Search among crystals that contain niobium for a given minimum direct gap

Goal: find one of 11 crystals that contain niobium with a minimum direct gap of 1.953 eV, within 0.070 eV. Candidates are calculated one by one with LDA in GPAW. Below is the mean nearest-neighbour distance for each candidate. These values come from earlier calculations.

```
candidate         structure  mean nearest-neighbour distance (Å)
K2TaNbO6             P4/mmm                                 2.13
YNbSiGeS8             I-4m2                                 2.24
NbCu3Se4              P-43m                                 2.40
LiNbO3                 P4mm                                 1.90
NbInO4                 P2/c                                 1.93
LiNbO3     cubic perovskite                                 2.10
NbAg3S4               P-43m                                 2.38
NbGaO4                 P2/c                                 1.91
NbAlPb2O6              Amm2                                 2.01
NbAlO4                P-4m2                                 1.88
NbCu3S4               P-43m                                 2.30
```

Among crystals that contain niobium, a larger mean nearest-neighbour distance mostly goes with a smaller minimum direct gap. Earlier results show this, and the search uses it. First we calculate LiNbO3 (P4mm). The minimum direct gap is 2.656 eV. Too high. We pick a candidate with a larger mean nearest-neighbour distance, K2TaNbO6 (2.13 Å). The result is 2.000 eV. This crystal meets the target of 1.953 eV. The search ends here.